The ionisation energy is to be 4.7 eV, within 0.2 eV, for one of 12 films that contain tantalum. Candidates are calculated singly with PBEsol, using Quantum ESPRESSO.

The candidates and their mean nearest-neighbour distances, as found in earlier calculations, are given in the table.

```
candidate         crystal structure    film  mean nearest-neighbour distance (Å)
MgTa2O6(100)               P4_2/mnm   7.1 Å                               1.9076
TaAlO4(010)                    Pbcn  16.9 Å                               1.8566
Ba2LaTaO6(010)                 C2/m  12.1 Å                               2.1458
TaInO4(001)                    P2/c   5.2 Å                               1.9088
Na2TaNbO6(11-20)                R-3  11.0 Å                               1.9672
Ta2ZnO6(001)               P4_2/mnm   4.6 Å                               1.8457
ScTaN2(11-20)              P6_3/mmc   6.1 Å                               2.0620
LiTaO3(11-20)                   R3c  10.3 Å                               1.8866
LaTaN2O(110)                   Fmmm   8.4 Å                               2.0613
YTaO4(010)                   P2_1/c   7.4 Å                               1.9636
BaTaSbO6(11-20)                P312   8.1 Å                               2.0061
Ta2VN3(10-11)                 P-62m   4.8 Å                               1.9480
```

In earlier results for films that contain tantalum, the mean nearest-neighbour distance and ionisation energy mostly move in opposite directions, a larger mean nearest-neighbour distance going with a lower ionisation energy. This shapes the choice.

First, MgTa2O6(100): 8.0 eV. The value is too high. Moving to a larger mean nearest-neighbour distance, ScTaN2(11-20) (2.0620 Å) gives 3.5 eV. From the last two results, a straight line places the target at about 2.0208 Å in mean nearest-neighbour distance. We take BaTaSbO6(11-20) (2.0061 Å) and obtain 7.3 eV. Linearly, the target corresponds to a mean nearest-neighbour distance of about 2.0443 Å. Among the remaining crystals, LaTaN2O(110), with 2.0613 Å, is nearest. It gives 4.7 eV. Result: LaTaN2O(110) gives 4.7 eV, which meets the target. Four runs were needed in all.